This search looks for the pressure giving LaNbSe4 (P-4m2) a volume per atom of 24.5 Å³, with a tolerance of 0.1 Å³. Each run is a PBEsol calculation in GPAW. We can run at 0, 1.5, 3 and 4.5 GPa and at no other settings.

First run at 0 GPa: 25.0 Å³. Because pressure lowers the volume per atom, and the current value is too high, 3 GPa is the setting to try next. It gives 24.0 Å³. By a linear estimate the target sits at about 1.5 GPa, so the next run is at the nearest available setting, 1.5 GPa. Result: 24.5 Å³. That is near enough to 24.5 Å³. Search finished after three runs.